## Search of crystals of space group P3m1 that contain sulfur for a target mean nearest-neighbour distance

Among 9 crystals of space group P3m1 that contain sulfur, one with a mean nearest-neighbour distance of 2.623 Å, within 0.009 Å, is sought. Calculations use r2SCAN+D3(BJ) in the unnamed code, one candidate per run. Each candidate's mean atomic mass is available in advance, as listed:

```
candidate   mean atomic mass (u)
Al4TeSeS2                   47.3
SiSeS                       46.4
GeSeS                       61.2
MoSeS                       69.0
GeSnSe2S2                   68.9
Zn4Cd4SeS7                  63.4
TiSeS                       53.0
Hf2TeSe2S                  112.4
ZrSn2Se2S4                  68.3
```

The choice of candidate follows a trend seen in earlier results for crystals of space group P3m1 that contain sulfur. There, a higher mean atomic mass mostly comes with a larger mean nearest-neighbour distance.

The search starts with Al4TeSeS2, which gives 2.435 Å. The result is below the target, so the next candidate has a higher mean atomic mass: MoSeS, at 69.0 u. It gives 2.445 Å. Since the value falls short of the target, Hf2TeSe2S is chosen next for its higher mean atomic mass of 112.4 u. Result: 2.660 Å. The mean atomic mass window set by the results and the search rule, 69.0 u to 112.4 u, contains no untried candidate, so the search ends without a match. The closest result was for Hf2TeSe2S, which gave 2.660 Å.